Search over strain along [001] under uniaxial stress for a chosen volume per atom of Ba3HfTi2O9 (P4mm)

The question is which strain along [001] under uniaxial stress brings the volume per atom of Ba3HfTi2O9 (P4mm) to 13.60 Å³, within 0.01 Å³. Each run uses PBE in the unnamed code. Available settings for runs: -3, -2, -1 and 0 %, and none in between.

The search starts at 0 % and gets 13.73 Å³. So far the result is too high, and stretching a crystal usually gives it more volume. The search therefore moves to -2 %: 13.59 Å³. That is close enough to 13.60 Å³, within tolerance, so no further run is made. By interpolation, about -1.86 % would give exactly 13.60 Å³.